### Search over share of Sb replaced by As for a prescribed formation energy of GaIn5Sb5P (Cm)

Target: formation energy of GaIn5Sb5P (Cm) equal to -0.1565 eV/atom, tolerance 0.0060 eV/atom. Variable: share of Sb replaced by As. Method: SevenNet-l3i5. Program: SevenNet. Runs are available only at the following settings: 0, 20, 60, 80 and 100 %.

At 60 %, the calculated value is -0.2056 eV/atom.

Result too low. To establish the direction, the next run is at 100 %: -0.2507 eV/atom.

From a linear estimate the target lies at about 16 %. At 20 %, the nearest available setting, the value is -0.1560 eV/atom.

The tolerance is met. No further runs are made.